# Finding the biaxial strain in the (001) plane at which MnPt3O8 (C2/m) reaches a given volume per atom

The aim was to find the biaxial strain in the (001) plane at which the volume per atom of MnPt3O8 (C2/m) reached 10.809 Å³, within 0.010 Å³. Calculations with PBE in VASP 6.6.1 were used to answer this. Only the settings -1.5, -0.75, 0, +0.75 and +1.5 % were available for the runs.

The first run, at 0 %, gave 10.688 Å³.

The current value was too low, and stretching a crystal usually gives it more volume. Accordingly, +1.5 % was chosen as the next setting. Its run gave 10.811 Å³. This was within the tolerance of the target, and the search ended after two runs.